Screening of crystals of two elements for transverse speed of sound

The aim is to find, among 10 crystals of two elements, one with a transverse speed of sound of 1.9 km/s to within 0.1 km/s. Candidates are calculated one after another using MACE-MPA-0 in MACE 0.3.16. For each candidate, the volume per atom is known from earlier calculations and is given here.

```
candidate    structure  volume per atom (Å³)
SiSn              R-3m                 27.06
MnFe5            P-3m1                 10.70
Ta3Cu4          I4/mmm                 14.72
SiGe         NiAs type                 18.38
YP           rock salt                 22.78
LaNd              R-3m                 36.23
GaN        zinc blende                 11.68
MnFe2             C2/m                 10.66
In3Au2           P-3m1                 23.99
PtP2              Pa-3                 15.95
```

For crystals of two elements, earlier results indicate that the transverse speed of sound is mostly lower where the volume per atom is larger. This trend guides the choice.

Calculation begins with YP, which gives 3.8 km/s.

Because the last result is too high, LaNd is chosen next for its larger volume per atom, 36.23 Å³. It yields 1.7 km/s.

Because the last result is too low, SiSn is chosen next for its smaller volume per atom, 27.06 Å³. It yields 2.0 km/s.

This crystal is therefore the one sought, and the search ends.